Target: a bulk modulus of 132.10 GPa (tolerance 4.00 GPa) among 10 crystals of space group Pmn2_1. I run PBEsol in VASP on one candidate after another.

The mean nearest-neighbour distance of every candidate is known from earlier calculations. I list them here.

| candidate | mean nearest-neighbour distance (Å) |
|---|---|
| TiWO4 | 1.9410 |
| AlInAsP | 2.4283 |
| MgZnSe2 | 2.4735 |
| BeCdO2 | 1.7887 |
| MgZnO2 | 1.9475 |
| In2SeS | 2.5809 |
| AlInAs2 | 2.4949 |
| AlInS2 | 2.3543 |
| ZnNiAs2Te2 | 2.3916 |
| InBAsP | 2.1250 |

Earlier results for crystals of space group Pmn2_1 show that those with a larger mean nearest-neighbour distance mostly have a lower bulk modulus. I use this to choose the next candidate.

For MgZnSe2, the first candidate, the bulk modulus is 55.51 GPa. The result is too low. Next is InBAsP, with a mean nearest-neighbour distance of 2.1250 Å, which is smaller. It gives 89.87 GPa. That is below the target. I move to a smaller mean nearest-neighbour distance and take MgZnO2 (1.9475 Å), which gives 133.03 GPa. That is the one. I stop here.